# Matching the transverse speed of sound of CdTe (zinc blende) to a target by changing the share of Te replaced by S

The aim is to find the share of Te replaced by S at which CdTe (zinc blende) has a transverse speed of sound of 1.53 km/s, to within 0.02 km/s. Calculations use PET-OMat-S in UPET 0.3.1. The available settings are 0, 25, 50, 75 and 100 %. No other settings can be run.

The first run, at 75 %, gives 1.77 km/s.

The value is too high, and the direction is not yet known. A run at 50 % gives 1.71 km/s.

The step helped but was not enough. A run further on, at 0 %, gives 1.53 km/s.

The target is met within the tolerance, and the search is complete.

The full list of runs is given below, in run order.

| share replaced (%) | transverse speed of sound (km/s) |
|---|---|
| 75 | 1.77 |
| 50 | 1.71 |
| 0 | 1.53 |